## Tuning the lattice parameter c of CoCuAg (Imm2) through the pressure

Calculations with PBEsol in VASP 6.6.1 are used to find the pressure at which the lattice parameter c of CoCuAg (Imm2) comes to 8.209 Å, within 0.010 Å. The available runs cover 0, 3, 6 and 9 GPa and nothing in between.

At 0 GPa, the first calculation yields 8.235 Å.
The value so far is too high. Since pressure usually shortens the lattice parameters, the next setting to try is 3 GPa, which gives 8.161 Å.
Between 0 GPa and 3 GPa, neighbours among the available settings, the results bracket the target of 8.209 Å without either landing inside the tolerance. 0 GPa comes closest, at 8.235 Å. Linear interpolation places the target at about 1.1 GPa.